Selection among crystals of space group P2/m by formation energy

Calculations with PET-MAD-S 1.6+D3(BJ) in UPET 0.3.1, performed for one candidate at a time, were used to find which of 13 crystals of space group P2/m has a formation energy of -2.26 eV/atom, within 0.07 eV/atom. As a starting point, the following table gives the volume per atom of each candidate from earlier calculations.

```
candidate    volume per atom (Å³)
HfPtSe4                      23.1
MgZnBr4                      25.6
CaMgZn4As4                   19.5
YSc2InN4                     12.4
Sb2TeSeS                     27.9
HfPtS4                       20.5
MgZnCl4                      21.4
ZrHf3Sn4S16                  23.0
ZrSnS4                       23.0
YSc5N6                       11.7
SbAsTeSe2                    26.6
BiSbTeS2                     27.7
ZrHfS4                       22.5
```

The choice of the next candidate was based on earlier results for crystals of space group P2/m, in which a larger volume per atom mostly accompanies a higher formation energy.

For Sb2TeSeS, the first candidate, the calculated formation energy is -0.20 eV/atom. With the value above the target, we turned to YSc2InN4, whose volume per atom is smaller at 12.4 Å³, giving -1.65 eV/atom. Next, YSc5N6 was chosen for its smaller volume per atom of 11.7 Å³, since the previous value was too high. It yields -2.24 eV/atom. This crystal is therefore the one sought, and the search ended after three runs.